**Finding the biaxial strain in the (001) plane that gives C (diamond) a prescribed density**

Calculations with PBEsol in Quantum ESPRESSO are used to determine the biaxial strain in the (001) plane at which the density of C (diamond) equals 3.48 g/cm³, within 0.01 g/cm³. Calculations can be carried out at the following settings only: -2.4, -1.2, 0, +1.2 and +2.4 %.

At 0 %, the calculation yields 3.56 g/cm³. The next setting is fixed by the observation that stretching a crystal usually lowers its density. As the present value is too high, the run is made at +2.4 %. It gives 3.41 g/cm³. Drawing a straight line through the two most recent results places the target at about +1.3 %. The calculation is carried out at +1.2 %, the setting closest to this, giving 3.48 g/cm³. Since this lies within the tolerance, no further run is needed.

For reference, every run is summarized below in the order of execution.

| strain (%) | density (g/cm³) |
|---|---|
| 0 | 3.56 |
| 2.4 | 3.41 |
| 1.2 | 3.48 |